My aim was to find the strain along [100] under uniaxial stress for which the volume per atom of SiO2 (C222_1) comes to 16.21 Å³ with an accuracy of 0.05 Å³. I did this with MS-B86bl in VASP. My calculations are limited to the settings -2, -1, 0, +1 and +2 %.

The first calculation was at 0 %, and the result was 16.01 Å³. Because stretching a crystal usually gives it more volume, and my value was too low, I tried +2 % next and obtained 16.48 Å³. Using the last two runs for a linear estimate, I expected the target at roughly +0.9 %. At +1 %, the closest setting I had, the result was 16.23 Å³. Since this lies within the tolerance, I took it as the final result and stopped.